The question here is at which share of Ga replaced by In the lattice parameter a of GaAs (zinc blende) comes to 5.762 Å, to within 0.020 Å. Calculations with PET-OMAD-S in UPET 0.3.1 are used to find it. Keep in mind that runs are possible at 0, 25, 50, 75 and 100 % and at no other settings.

At 100 %, the first calculation yields 6.092 Å. Too high at the first, end-of-range setting. That leaves settings on one side only. The next, 75 %, gives 5.987 Å. A straight line through the last two runs reaches the target at about 21 %. The nearest setting available is 25 %, which gives 5.774 Å. Since this falls within the tolerance, the search ends after three runs.